Target effective hole mass: a search among crystals of space group P-3m1

Goal: find among 9 crystals of space group P-3m1 one with an effective hole mass of 1.618 mₑ within 0.060 mₑ. Candidates are calculated one after another using PBE in VASP.

Earlier calculations give the minimum direct gap for every candidate. These values are listed here.

| candidate | minimum direct gap (eV) |
|---|---|
| NaLiV2O4 | 1.20 |
| ScInN2 | 1.16 |
| NaLiNb2O4 | 1.63 |
| NaLiTa2O4 | 1.65 |
| AlGa2InO6 | 2.02 |
| RbAgCl2 | 2.59 |
| CaZn2P2 | 0.99 |
| Sc2GaInS6 | 0.40 |
| SrZrAl2O6 | 2.40 |

The search relies on earlier results for crystals of space group P-3m1. In these, the effective hole mass is mostly larger where the minimum direct gap is larger.

SrZrAl2O6 is calculated first. It gives 1.473 mₑ. Too low. So the next pick has a larger minimum direct gap. RbAgCl2, with 2.59 eV, gives 1.652 mₑ. This is the crystal the search was for. The search ends.